### Search over pressure for a chosen minimum direct gap in H11C23S2O2F5 (P-1)

Question: at which pressure does the minimum direct gap of H11C23S2O2F5 (P-1) reach 1.757 eV, within 0.009 eV? Answered by calculations with sX-LDA in VASP 6.6.1. All structures had been relaxed with rVV10 prior to the calculations. Runs can be set up at 0, 0.5, 1, 1.5 and 2 GPa. Intermediate settings are not possible.

The first calculation, at 0 GPa, yields 1.812 eV. The starting setting was the end of the available range, and its value was too high. The search can move in one direction only. Next: 1 GPa, giving 1.736 eV. From a linear estimate through the last two points, the target lies at about 0.72 GPa. The nearest setting available is 0.5 GPa, which gives 1.781 eV. Search ended without a match. The results for 0.5 GPa and 1 GPa, which are neighbouring settings, lie on either side of 1.757 eV, both outside tolerance. 1 GPa is closest at 1.736 eV. Interpolated setting for the target: about 0.77 GPa.

The table gives every run in order of execution.

```
pressure (GPa)  minimum direct gap (eV)
0                                 1.812
1                                 1.736
0.5                               1.781
```